Question: at which strain along [0001] under uniaxial stress does the mean nearest-neighbour distance of YSc4N5 (R-3m) reach 2.2687 Å, within 0.0004 Å? I answer it with MACE-MPA-0+D3(BJ) calculations in MACE 0.3.16. I can only run the calculations at -1, -0.5, 0, +0.5 and +1 %.

I start at 0 %, which gives 2.2708 Å. The value so far is too high. Since stretching a crystal usually moves its atoms apart, I moved to -1 %, which gives 2.2664 Å.

From a straight line through the last two runs the target should lie at about -0.48 %. At -0.5 %, the closest I can use, I get 2.2686 Å. That is inside the tolerance, and I need no further runs.

All runs described above are listed below in the order I made them.

| strain (%) | mean nearest-neighbour distance (Å) |
|---|---|
| 0 | 2.2708 |
| -1 | 2.2664 |
| -0.5 | 2.2686 |